Aim: to find the biaxial strain in the (0001) plane at which the density of NaLiS2 (P6_3/mmc) reaches 2.14 g/cm³, within 0.01 g/cm³. Method: PBEsol calculations in VASP 6.6.1. Calculations can be carried out at the following settings only: -3, -1.5, 0, +1.5 and +3 %.

An initial run at 0 % returns 2.04 g/cm³.

At this stage the result is too low, and stretching a crystal usually lowers its density. Setting -1.5 % is therefore run next. It gives 2.09 g/cm³.

A straight line through the last two runs reaches the target at about -3.0 %. The nearest available setting is -3 %, which gives 2.14 g/cm³.

With this result inside the tolerance, the search is concluded.